This search looks for the pressure that gives RbVCrO6 (Imma) a volume per atom of 12.04 Å³ ± 0.03 Å³. The runs are made with LDA in the unnamed code. Runs are possible only at 0, 2, 4 and 6 GPa.

The first run, at 0 GPa, gives 12.55 Å³. So far the value is too high. It is known that pressure lowers the volume per atom. This points to 2 GPa as the next setting. The result is 12.37 Å³. By a straight line through the last two results, the target lies at about 5.7 GPa. The nearest setting available is 6 GPa. There the result is 12.05 Å³. This meets the target of 12.04 Å³. The search took three runs.